## Finding the share of Pb replaced by Sn that gives PbS (rock salt) the wanted volume per atom

I wanted to find the share of Pb replaced by Sn at which PbS (rock salt) had a volume per atom of 23.5 Å³, to within 0.1 Å³, and ran PBEsol calculations in GPAW to find it. Only the settings 0, 25, 50, 75 and 100 % were available for runs, so I could not check anything in between.

I started at 50 %, which gave 24.6 Å³.

Too high, and one point was not enough to know the direction. A second run at 100 % gave 23.5 Å³.

Since that was close enough to 23.5 Å³, no further runs were needed.